We sought the share of Se replaced by Te at which the mean nearest-neighbour distance of In4Se3S (Pm) reaches 2.632 Å, within 0.006 Å, using PBE+D3(BJ) calculations in the unnamed plane-wave code. Runs can be carried out only at 0, 33.3, 66.7 and 100 %, with no intermediate settings.

The first run, at 0 %, gives 2.614 Å. With the first run placed at one end of the range of settings and its result too low, all remaining candidates lie on a single side. Among them, 66.7 % comes next, and it gives 2.669 Å. A straight line through the last two runs reaches the target at about 22 %. The nearest available setting is 33.3 %, which gives 2.646 Å. Between the neighbouring settings 0 % and 33.3 %, the result passes through the target of 2.632 Å, yet neither of them lies within the tolerance. The setting 33.3 % comes closest, giving 2.646 Å, and a straight line between the two results reaches the target at about 19 %.